## Determination of the pressure at which SnO2 (rutile) attains a given band gap

The question to be answered is at which pressure the band gap of SnO2 (rutile) reaches 1.69 eV, within 0.07 eV. It is answered by calculations with PBEsol in the unnamed plane-wave code. It is assumed that runs are possible at -2, -1, 0, 2.1, 4.5, 9, 15, 22.5 and 30 GPa and at no other settings.

A first run is made at 0 GPa, and a value of 0.92 eV is obtained. As the result lies too low and one run gives no direction, a second calculation is carried out at −2 GPa. It yields 0.81 eV. A straight line through the last two runs reaches the target at about 14.0 GPa. The nearest available setting is 15 GPa, which gives 1.65 eV. The value of 1.65 eV at 15 GPa is close enough to 1.69 eV, so no further runs are required.